My aim was a crystal with a band gap of 1.47 eV, within 0.04 eV, chosen from 8 crystals of space group P4mm. I calculated each candidate's band gap in turn with DD-RSH-CAM in VASP. Before these calculations, I had relaxed the crystal structures with HSE06. For every candidate, the mean atomic mass is already known:

| candidate | mean atomic mass (u) |
|---|---|
| LiNbO3 | 29.6 |
| PbTiO3 | 60.6 |
| SrNbNO2 | 45.3 |
| BaNbNO2 | 55.2 |
| RbNbO3 | 45.3 |
| TiPbS3 | 70.2 |
| KNbO3 | 36.0 |
| NaNbO3 | 32.8 |

Among crystals of space group P4mm, earlier results suggest that a higher mean atomic mass mostly goes with a smaller band gap. That gave me a way to choose.

I started with RbNbO3, which gives 4.53 eV.

The value is too high, so the next candidate has a higher mean atomic mass: TiPbS3, at 70.2 u, giving 1.44 eV.

With this, the search is over: this crystal is the one I was after.